At which biaxial strain in the (100) plane would the effective electron mass of SiO2 (I-4m2) come to 0.932 mₑ, within 0.005 mₑ? This was determined by WC calculations in SIESTA 5.4.2. Before these calculations, the structures had been relaxed with PBEsol. The workflow allowed runs at -1.5, -0.75, 0, +0.75 and +1.5 % and at no other settings.

Starting at 0 %, the calculated value was 0.907 mₑ. The result was too low. With only one point, the direction was unknown, so -1.5 % was tried next, and it gave 0.965 mₑ.

From the last two runs, a linear estimate placed the target near -0.65 %. The nearest available setting, -0.75 %, gave 0.934 mₑ. This met the target: at -0.75 % the value was 0.934 mₑ, after three runs in total.

The complete set of runs, in the order they were submitted, is given in the table that follows.

```json
[
  {"strain (%)": 0, "electron mass (mₑ)": 0.907},
  {"strain (%)": -1.5, "electron mass (mₑ)": 0.965},
  {"strain (%)": -0.75, "electron mass (mₑ)": 0.934}
]
```